Finding the shear strain between [100] and [010] that gives AlGaIn2As2P2 (Pmm2) the right band gap

To settle which shear strain between [100] and [010] yields a band gap of 1.02 eV for AlGaIn2As2P2 (Pmm2), within 0.01 eV, a series of PBE+D3(BJ) calculations was run in SIESTA. The geometry of each crystal came from an earlier relaxation with LDA, a method other than the one used for the values here. Runs are available at 0, +1.5, +3 and +4.5 % and at no other settings.

The search begins at 0 %, where the result is 1.08 eV.
The search began at the edge of the range, where the result turned out too high. That narrowed the options to settings on one side only, and the following run, with +1.5 %, gives 1.05 eV.
A linear estimate from the last two runs points to roughly +3.0 %, so the next run uses the nearest available setting, +3 %, and yields 1.01 eV.
The result sits close enough to the target to count as a hit, and the search finishes after three runs.